# Matching a target formation energy within crystals that contain lanthanum

The aim is to find which of 12 crystals that contain lanthanum has a formation energy of -2.4387 eV/atom within 0.0900 eV/atom. Calculations with PBE in VASP treat the candidates one after the other.

The table below gives the mean nearest-neighbour distance of every candidate from earlier calculations.

| candidate | mean nearest-neighbour distance (Å) |
|---|---|
| LaSiGe (I-4m2) | 2.7126 |
| La2MnFeO6 (R-3) | 2.0473 |
| La4P2S3 (P-6m2) | 2.8731 |
| LaBi2BrO4 (P4/mmm) | 2.4659 |
| La2InBiO6 (P-6m2) | 2.2674 |
| La4AlFe3O12 (Im-3m) | 2.0748 |
| LaScH6 (R-3m) | 2.1276 |
| LaAlNi (P-62m) | 2.7870 |
| La2FeMoSi2 (P-4m2) | 2.6989 |
| La2ZnNiS6 (R-3) | 2.4474 |
| LaZnAg (P-6m2) | 2.9283 |
| LaYAl2Si2 (Imm2) | 2.6757 |

The choice follows a trend from earlier results: among crystals that contain lanthanum, a larger mean nearest-neighbour distance mostly comes with a higher formation energy.

Our first calculation, for LaBi2BrO4, gives -1.9914 eV/atom.

The result lies above the target, which points to La2InBiO6 with its smaller mean nearest-neighbour distance of 2.2674 Å. It yields -2.4241 eV/atom.

This makes it the crystal sought, and the search stops here.